A series of LDA calculations with CP2K 2026.2 was used to identify the biaxial strain in the (001) plane at which the maximum atomic spin moment of FeF3 (ReO3 type) comes to 4.052 μB, within 0.010 μB. Calculations are available only at the following settings: -0.8, 0, +0.8 and +1.6 %.

The first setting, 0 %, gives a value of 4.072 μB. This lies above the target. A second run at +0.8 %, needed to determine the direction of change, yields 4.265 μB. Since the last step increased the deviation, we turned to the other side, at -0.8 %, which gives 4.046 μB. This lies within the tolerance of the target value, and the search therefore stops here.